Finding the biaxial strain in the (001) plane at which Ga3TeSe2 (Cm) has the desired density

Calculations with PBE+D3(BJ), run in VASP, are used to find the biaxial strain in the (001) plane that gives Ga3TeSe2 (Cm) a density of 5.302 g/cm³ within 0.020 g/cm³. The available settings are limited to -3.6, -2.4, -1.2 and 0 %, and no runs can be made at other values.

A first run is made at 0 %. It gives 5.200 g/cm³. The value obtained is too low. Physically, stretching a crystal usually lowers its density. The search accordingly proceeds to -2.4 %, with a result of 5.410 g/cm³. By a linear estimate from the last two runs, the target lies near -1.2 %. The closest available setting, -1.2 %, gives 5.304 g/cm³. This agrees with the target of 5.302 g/cm³ within the tolerance. The search stops.